## SnO2 (I4_1/amd): which strain along [001] under uniaxial stress gave the minimum direct gap we were after

What we set out to find was the strain along [001] under uniaxial stress that brought the minimum direct gap of SnO2 (I4_1/amd) to 2.02 eV within 0.01 eV, using LDA calculations in VASP 6.6.1. Only the settings 0, +1, +2 and +3 % are admissible for the calculations.

The first run, at 0 %, gave 2.09 eV. That first run, at the outermost setting, gave a value that was too high. Nothing lay past it, so we went the other way to +2 %, and the result was 1.95 eV. Joining the last two results with a straight line pointed to about +1.0 % for the target. The run at +1 %, the nearest available setting, gave 2.02 eV. That landed within the tolerance, which ended the search.